Elastic constant C12 as the selection criterion among crystals of three elements

The aim was to find which of 11 crystals of three elements had an elastic constant C12 of 29.1 GPa, within 3.0 GPa. The elastic constant C12 was calculated for one candidate at a time with GFN1-xTB in tblite 0.8.0.

For reference, the candidates' volumes per atom from earlier calculations were as follows.

| candidate | structure | volume per atom (Å³) |
|---|---|---|
| In4AsP3 | R-3m | 19.84 |
| In5As2P3 | I-4m2 | 27.12 |
| Si4GeC5 | P3m1 | 11.48 |
| Si5SnN8 | F-43m | 9.44 |
| Al4As3P | P3m1 | 21.54 |
| Ag5I4F | I4/mmm | 28.07 |
| Ga5SbAs6 | P31m | 24.94 |
| NaAg3I4 | P-43m | 36.93 |
| NbRu3O8 | R-3 | 9.86 |
| Ge5Sn2C | R3m | 22.63 |
| WSeS | P6_3mc | 17.76 |

For crystals of three elements, earlier results indicated that the elastic constant C12 was mostly lower when the volume per atom was larger. Candidates were picked on that basis.

1. Candidate 1, Ge5Sn2C, gave an elastic constant C12 of 61.7 GPa.
2. The result lay above the target. The next candidate, Ag5I4F, had a larger volume per atom (28.07 Å³) and gave 45.3 GPa.
3. Too high. A larger volume per atom was sought, and NaAg3I4, at 36.93 Å³, gave 30.9 GPa.

With this result inside the tolerance, the crystal was identified and no further candidates were examined. The search used three runs.